### Finding the pressure that sets the lattice parameter c of Ti3Cu5Mo2 (P3m1)

The question is at which pressure the lattice parameter c of Ti3Cu5Mo2 (P3m1) reaches 21.807 Å, within 0.030 Å. Calculations with PBEsol in VASP 6.6.1 answer it. Runs are available only at 0, 5, 10 and 15 GPa.

Starting at 0 GPa, the calculation gives 22.331 Å.

The last result was too high. The next setting was chosen on the side indicated by a known effect. That effect is that pressure usually shortens the lattice parameters. With 5 GPa, the value is 22.133 Å.

From a straight line through the last two runs, the target lies at about 13.2 GPa. At 15 GPa, the nearest setting, the result is 21.806 Å.

With 21.806 Å at 15 GPa, the search ends. It needed three runs.

Below is a table of all runs from this description, listed in order of execution.

```
pressure (GPa)	c (Å)
0	22.331
5	22.133
15	21.806
```